Which of 11 crystals that contain antimony has an elastic constant C13 of 18 GPa, to within 1 GPa? To answer this, the elastic constant C13 is calculated with rev-vdW-DF2 in CP2K for one candidate at a time.

Earlier calculations provide the formation energy for every candidate, as given in the following table.

| candidate | formation energy (eV/atom) |
|---|---|
| AlGaSbAs (R3m) | -0.2433 |
| ScSbTeSe2 (R3m) | -0.9446 |
| BaLiSb (P-6m2) | -0.9418 |
| BiSbSe3 (R3m) | -0.3037 |
| Ag2PbSbI (P3m1) | -0.1302 |
| ScGe2SbTe5 (R3m) | -0.4222 |
| SnBiSbTe4 (R3m) | -0.2282 |
| Sb2Te2S (R3m) | -0.1893 |
| CaYSbS (P4/mmm) | -1.6718 |
| InBSbN (P3m1) | 0.1417 |
| GeSb2Se4 (R3m) | -0.2489 |

In earlier results for crystals that contain antimony, the formation energy and the elastic constant C13 mostly rise together, those with a higher formation energy having a higher elastic constant C13. This serves as a guide to the choice.

The first calculation, for BaLiSb, gives an elastic constant C13 of 12 GPa. This result is too low, so a crystal with a higher formation energy is taken next: ScGe2SbTe5, with a formation energy of -0.4222 eV/atom. It gives 17 GPa. This crystal thus satisfies the criterion, and the search ends here.